We looked for a crystal among 12 crystals of space group P3m1 that contain phosphorus whose maximum zone-centre phonon frequency without LO shift is 339 cm⁻¹, with a tolerance of 20 cm⁻¹. Each candidate was calculated in turn with PBEsol in the unnamed plane-wave code.

Earlier calculations give us the bulk modulus of each candidate, listed in the following table.

```json
[
  {"candidate": "In6AsP5", "bulk modulus (GPa)": 64.94},
  {"candidate": "Al2In4Sb5P", "bulk modulus (GPa)": 48.54},
  {"candidate": "Al3GaP2N2", "bulk modulus (GPa)": 113.41},
  {"candidate": "InB2SbP2", "bulk modulus (GPa)": 90.30},
  {"candidate": "AlB2SbP2", "bulk modulus (GPa)": 107.06},
  {"candidate": "Al2PN", "bulk modulus (GPa)": 116.82},
  {"candidate": "Al6SbAs4P", "bulk modulus (GPa)": 69.96},
  {"candidate": "GaBP2", "bulk modulus (GPa)": 110.19},
  {"candidate": "Al2InSbP2", "bulk modulus (GPa)": 66.31},
  {"candidate": "In2SbP", "bulk modulus (GPa)": 51.22},
  {"candidate": "GaB2SbP2", "bulk modulus (GPa)": 108.29},
  {"candidate": "HfMoPC", "bulk modulus (GPa)": 221.22}
]
```

Earlier results for crystals of space group P3m1 that contain phosphorus show that those with a higher bulk modulus mostly have a higher maximum zone-centre phonon frequency without LO shift. We used this to guide which candidate to try.

We started with AlB2SbP2, which gives 706 cm⁻¹. Since this is too high, the next candidate should have a lower bulk modulus. We chose In2SbP (51.22 GPa) and got 304 cm⁻¹. The value is below the target, so we picked In6AsP5, which has a higher bulk modulus (64.94 GPa). Its result is 328 cm⁻¹. Since this is within the tolerance of the target, we can stop here.